The question for this part of the work was at what strain along [11-20] under uniaxial stress the uniaxial stress of AlIn3Sb2P2 (R3m) comes to -0.3 GPa, within 0.1 GPa. We answered it with SevenNet-l3i5+D3(BJ) calculations in SevenNet. The calculations could only be carried out at -1, -0.5, +0.5 and +1 %, so the answer has to be read from these settings.

The search opened with a run at +0.5 %, which gave 0.3 GPa.

The value obtained so far was too high, and since more stretching needs more tensile stress, the search moved to -0.5 %, which gave -0.3 GPa. This lies within the tolerance, so the search ended here after two runs.